The thickness of a film with (010) faces at which MoP2 (Cmc2_1) reaches the wanted mean nearest-neighbour distance

For MoP2 (Cmc2_1), we want a mean nearest-neighbour distance of 2.2945 Å (within 0.0007 Å) and ask which thickness of a film with (010) faces gives it. Calculations with PBE in Quantum ESPRESSO were used to find out. The calculations could be done at 5.6, 11.2, 16.8 and 22.5 Å only.

We started at 16.8 Å and got 2.2804 Å. That falls short of the target. To find out which direction helps, we made a second run at 22.5 Å and got 2.2800 Å. We went in the wrong direction there. Switching to the other side, at 11.2 Å, gives 2.2805 Å. The direction was right but the step too short. At 5.6 Å, further along, the result is 2.2943 Å. That does it. 5.6 Å gives 2.2943 Å, and we reached the target of 2.2945 Å in four runs.